Among 10 crystals of space group P4/mmm, the aim is a maximum zone-centre phonon frequency without LO shift of 721.17 cm⁻¹ (tolerance 30.00 cm⁻¹). Candidates are calculated one by one using LDA in VASP.

Earlier calculations give the mean nearest-neighbour distance of each candidate:

| candidate | mean nearest-neighbour distance (Å) |
|---|---|
| ZnPt5Si | 2.515 |
| Ca2ZrPbO6 | 2.209 |
| ZnAg | 2.669 |
| ZnHg | 2.780 |
| Mg2ZrSnO6 | 2.157 |
| Sr2ZrSnO6 | 2.193 |
| NiIr3 | 2.592 |
| Cd2SeS | 2.734 |
| Ga2Cu | 2.478 |
| Fe3Co2Ni | 2.391 |

Earlier results for crystals of space group P4/mmm show that a larger mean nearest-neighbour distance mostly goes with a lower maximum zone-centre phonon frequency without LO shift, which guides the choice of candidates. The search begins with Ga2Cu. Its calculated maximum zone-centre phonon frequency without LO shift is 251.73 cm⁻¹. To raise the result, the search moves to a smaller mean nearest-neighbour distance with Mg2ZrSnO6 (2.157 Å), which gives 902.36 cm⁻¹. A linear estimate from the last two results places the target near a mean nearest-neighbour distance of 2.246 Å. The closest remaining candidate, Ca2ZrPbO6 at 2.209 Å, yields 838.32 cm⁻¹. Too high: the next candidate needs a larger mean nearest-neighbour distance. Fe3Co2Ni, at 2.391 Å, yields 271.51 cm⁻¹. Within the candidate set, the search yields no hit. The expected mean nearest-neighbour distance of the wanted crystal, inferred from the results and the guiding rule, lies between 2.209 Å and 2.391 Å. No untried candidate falls in this range. The closest computed value is 838.32 cm⁻¹, for Ca2ZrPbO6.